# Shear strain between [100] and [001] and the minimum direct gap of K3Ta2NbO9 (P4/mmm)

This part of the data set records a search for the shear strain between [100] and [001] that brings the minimum direct gap of K3Ta2NbO9 (P4/mmm) to 2.084 eV, to within 0.010 eV, using calculations with PBEsol in VASP. The settings available for runs are 0, +2.25, +4.5 and +6.75 %, and each run uses exactly one of them.

Starting at +2.25 %, the value obtained is 2.159 eV. This is too high, and a single run does not show which way to move, so a second run is made at 0 %, which gives 2.213 eV. From a straight line through the previous two points, the target should lie at about +5.4 %. The run at +4.5 %, the closest setting available, returns 2.084 eV. With this the search was complete, since the result is within the tolerance.